For Al3InAs4 (P-43m), find the pressure that gives a static permittivity of 12.8, within 0.1. Method PBEsol, program VASP. The settings are limited to 0, 1.5, 3 and 6 GPa.

The first setting, 6 GPa, gives 11.9. Since the first run already sat at an end of the range and came out too low, the search can only move the other way. 1.5 GPa gives 12.5. A straight line through the last two results points to about -0.8 GPa. 0 GPa is the nearest setting and gives 12.8. That meets the target of 12.8 within tolerance after three runs. Search complete.